This section determines the biaxial strain in the (001) plane that gives Cu2AgPd3Sn2 (Pm) a density of 10.40 g/cm³, within 0.01 g/cm³, from WC calculations in SIESTA 5.4.2. The available settings are limited to -0.8, 0, +0.8 and +1.6 %.

Our starting point is 0 %, with a result of 10.50 g/cm³. We know that stretching a crystal usually lowers its density. As the present value is too high, the search continues with +0.8 % and obtains 10.43 g/cm³.

A further step in the same direction, to +1.6 %, gives 10.36 g/cm³. No setting meets the tolerance. The target of 10.40 g/cm³ lies between the results for +0.8 % and +1.6 %, which are neighbouring settings, but neither result falls within the tolerance. The closer of the two is +0.8 %, with 10.43 g/cm³. A linear interpolation between the two results reaches the target at about +1.14 %.